I want the biaxial strain in the (010) plane at which TaFePb2O6 (Pmm2) has a maximum atomic spin moment of 3.73 μB, to within 0.01 μB. To find it, I run PBE calculations in VASP. I can only carry out calculations at -2, -1, 0, +1 and +2 % and at no other setting.

Starting at 0 %, I get 3.67 μB. The value is below the target. To learn which direction raises it, I run a second point at -1 % and get 3.55 μB. Since the last step went the wrong way, I reverse and calculate at +1 %. The result is 3.71 μB. Still not far enough. I move on to +2 % and obtain 3.73 μB. This is within the tolerance, so the search ends here after four runs.